This section determines the biaxial strain in the (010) plane at which Sc4AlN5 (C2/m) attains a mean nearest-neighbour distance of 2.180 Å, with a tolerance of 0.002 Å. All runs use PET-OMAD-S in UPET 0.3.1. Only the settings -1.5, 0, +1.5 and +3 % can be computed.

The first run, at 0 %, gives 2.170 Å. The current value is too low. Since stretching a crystal usually moves its atoms apart, the setting should move accordingly. The next run uses +3 %. Its value is 2.188 Å. A straight line through the last two runs reaches the target at about +1.7 %. The nearest available setting is +1.5 %, and it gives 2.181 Å. With this result the target is met within the tolerance. In total the search took three runs.